## Adjusting biaxial strain in the (100) plane to reach a target volume per atom in BaCuPbO4 (I4mm)

This search looks for the biaxial strain in the (100) plane that brings the volume per atom of BaCuPbO4 (I4mm) to 14.02 Å³ within 0.02 Å³. All runs use PBEsol in VASP 6.6.1. We can run the calculations at 0, +0.75, +1.5 and +2.25 %, and at no other settings.

The search begins at +2.25 %, which gives 14.15 Å³. So far the result is too high. It is known that stretching a crystal usually gives it more volume. Following this, the search moves to +0.75 % and obtains 13.87 Å³. Following a linear estimate from the last two results, the target lies near +1.55 %, so the next run is at +1.5 %. It gives 14.01 Å³. The search is complete after three runs, since the value meets the tolerance.